**Finding the biaxial strain in the (0001) plane that gives MnRuO3 (R3c) a desired density**

Calculations with PBE in the unnamed code are used to determine the biaxial strain in the (0001) plane at which MnRuO3 (R3c) reaches a density of 6.604 g/cm³, allowing a deviation of 0.010 g/cm³. Calculations are available only at -2, -1, 0, +1 and +2 %, so the answer can be given only in terms of these settings.

The search begins at -2 %, where the calculation yields 6.660 g/cm³. The value obtained so far is too high, and since stretching a crystal usually lowers its density, the next run was placed at -1 %, which gave 6.605 g/cm³. With this value inside the tolerance, the search is complete, having taken two runs in total.